The aim is to find, among 10 films with (010) faces that contain phosphorus, a crystal whose ionisation energy is 5.469 eV within 0.080 eV. We use r2SCAN in the unnamed code and calculate one candidate at a time. The mean nearest-neighbour distance of each candidate is known from previous calculations and is given in the table.

```
candidate       crystal structure    film  mean nearest-neighbour distance (Å)
Ba3P4(010)                   Fdd2   4.6 Å                                2.629
Nb2AsP(010)                  Imm2   3.4 Å                                2.441
In5AsP3N(010)                Imm2   6.1 Å                                2.433
La5As4P(010)                 Immm   6.1 Å                                2.959
Ga3Sb2P(010)                 Imm2  12.5 Å                                2.458
HgP4(010)                  P2_1/c  13.0 Å                                2.258
Al5As2P3(010)                Imm2   9.8 Å                                2.372
AlGa3P2N2(010)                 Cm   7.0 Å                                1.990
Al2GaAsP2(010)               Imm2   7.8 Å                                2.352
SrCaZn4P4(010)               C2/m   8.0 Å                                2.486
```

Among films with (010) faces that contain phosphorus, a larger mean nearest-neighbour distance has in earlier results mostly gone with a lower ionisation energy, and we use this to pick the next candidate. First we calculate Ga3Sb2P(010) and obtain 4.734 eV. That falls short. A crystal with a smaller mean nearest-neighbour distance is next, namely HgP4(010) at 2.258 Å, giving 5.066 eV. A linear estimate from the last two results places the target near a mean nearest-neighbour distance of 2.015 Å. The closest remaining candidate is AlGa3P2N2(010), with 1.990 Å. It gives 5.633 eV. We did not find the crystal we were looking for. The results and the guiding rule narrow the mean nearest-neighbour distance down to the range from 1.990 Å to 2.258 Å, yet no untried candidate on our list sits inside it. Of everything computed, AlGa3P2N2(010)'s value of 5.633 eV came closest.